**Dependence of the volume per atom of ZrSnSe4 (P-3m1) on biaxial strain in the (0001) plane**

For ZrSnSe4 (P-3m1), we seek the biaxial strain in the (0001) plane giving a volume per atom of 25.4 Å³, with a tolerance of 0.1 Å³, from r2SCAN+D3(BJ) calculations carried out in GPAW 26.7.0. Calculations are available only at -2, -1, 0, +1 and +2 %.

The calculation at 0 %, the starting point, gives 25.8 Å³.

It is known that stretching a crystal usually gives it more volume. As the result was too high, the search moved to -2 % and obtained 25.0 Å³.

A straight line through the two most recent points meets the target near -1.0 %. The run at -1 %, the nearest possible setting, yields 25.4 Å³.

This value falls within the tolerance, and no further runs are needed.

For reference, the table gives all runs in the sequence in which they were performed.

```
strain (%)  volume per atom (Å³)
0                           25.8
-2                          25.0
-1                          25.4
```